For Al5Cu3Pt2 (P4/mmm), where does the mean nearest-neighbour distance hit 2.622 Å, to within 0.001 Å, as we vary the biaxial strain in the (001) plane? We find out with PET-OMat-S in UPET. Keep in mind, though, that runs are possible at -1.5, -0.75, 0, +0.75 and +1.5 % and nowhere in between.

Beginning at +0.75 %, the result is 2.630 Å.

The value so far is too high, and since stretching a crystal usually moves its atoms apart, the next setting to try is −0.75 %, which gives 2.615 Å.

Following a straight line through the last two results lands us near −0.05 %. Running at the closest setting, 0 %, we get 2.622 Å.

That is within the tolerance of the target, so the search stops here.

If you want the whole sequence at a glance, every run so far is in the table below, in the order it was made.

```
strain (%)  mean nearest-neighbour distance (Å)
0.75                                      2.630
−0.75                                     2.615
0                                         2.622
```